### Finding the pressure at which Gd2MnAlO6 (R-3) reaches a target lattice parameter a

Target: a lattice parameter a of 5.39 Å for Gd2MnAlO6 (R-3), with a tolerance of 0.01 Å. We vary the pressure and calculate each case with PBE in VASP 6.6.1. The available runs are at 0, 4, 8 and 16 GPa only.

At 0 GPa the result is 5.45 Å. The current value is too high, and pressure usually shortens the lattice parameters. So the next run uses 8 GPa. The result is 5.39 Å. That is within the tolerance, so the search stops here.